# AlGa4Co5 (P4/mmm): transverse strain as controlled by strain along [110] under uniaxial stress

The aim is to find the strain along [110] under uniaxial stress at which AlGa4Co5 (P4/mmm) has a transverse strain of 0.492 % (tolerance 0.050 %). Calculations were run with PBEsol in the unnamed plane-wave code. The available settings are limited to -1.5, -0.75, +0.75 and +1.5 %.

A first calculation at -0.75 % returns 0.247 %.

The value so far is too low. Since a crystal that is stretched in one direction usually shrinks across it, the next run used -1.5 %, which gave 0.523 %. The result falls within the tolerance, which completes the search.